Finding the pressure that gives LiHfTiBiO6 (F-43m) the right change in volume per atom

The question is which pressure gives LiHfTiBiO6 (F-43m) a change in volume per atom of -4.2 %, within a tolerance of 0.2 %. Each step is a calculation with PBEsol, carried out in Quantum ESPRESSO 7.5. Runs are available at 3, 6, 9 and 12 GPa and at no other settings.

A first calculation at 6 GPa yields -3.0 %. That is too high, but a single run does not reveal which way to go, so a second run follows at 3 GPa. It gives -1.5 %.

On a linear estimate, the target lies at about 8.4 GPa. The nearest setting that can be used is 9 GPa, and it gives -4.3 %. This result is close enough to the target of -4.2 %, and the search stops.